## On the biaxial strain in the (001) plane required for a given volume per atom of SiSn (Cm)

At which biaxial strain in the (001) plane does the volume per atom of SiSn (Cm) come to 27.1 Å³, within 0.1 Å³? Calculations with GFN1-xTB, carried out in tblite, are used to answer this. Only the settings -1.5, -0.75, 0, +0.75 and +1.5 % are available for the runs.

Starting at 0 %, the calculation gives 26.8 Å³. The current value is too low. It is known that stretching a crystal usually gives it more volume, so the search continues with +1.5 %, which yields 27.1 Å³. The target is thus met within the tolerance, and the search concludes after two runs.